**The biaxial strain in the (0001) plane that gives MnWF6 (R-3) a chosen in-plane stress**

The question here is at which biaxial strain in the (0001) plane the in-plane stress of MnWF6 (R-3) reaches 0.15 GPa, within 0.01 GPa. It is answered with PBE calculations in VASP. Calculations for this entry are available only at -1.6, -0.8, +0.8 and +1.6 %.

The search begins at +1.6 %, where the result is 0.18 GPa. Given that more stretching needs more tensile stress, a result that is too high calls for a move toward +0.8 %. The run there gives 0.15 GPa. The value is close enough to the target of 0.15 GPa, which ends the search after two runs.